The question is which pressure brings the Fermi velocity of MnS (wurtzite) to 2.778 ×10⁵ m/s, within 0.050 ×10⁵ m/s. Calculations with PBEsol in GPAW answer it. The available settings are 0, 1.5, 3, 4.5 and 6 GPa. No others can be run.

Starting at 0 GPa yields 1.852 ×10⁵ m/s. The first setting lay at the edge of the range. The resulting value was too low. The search could only continue in one direction. It continued with 1.5 GPa. The value there is 2.086 ×10⁵ m/s. Fitting a straight line to the last two points puts the target at about 5.9 GPa. The run at 6 GPa, the nearest option, gives 2.756 ×10⁵ m/s. This is within the tolerance. The search ends.